The task for MgGa4CdO8 (F-43m) is to find the strain along [110] under uniaxial stress that brings its volume per atom to 11.503 Å³, within 0.007 Å³, using GFN1-xTB calculations in tblite. We can run at -2, -1, 0, +1 and +2 %, with nothing in between.

A first run is made at 0 % and gives 11.580 Å³. Because stretching a crystal usually gives it more volume, a value that is too high means stepping toward -1 %. Result: 11.541 Å³. A straight line through the last two runs reaches the target near -2.0 %. The nearest available setting is -2 %, which gives 11.503 Å³. That is within tolerance, so the search stops here.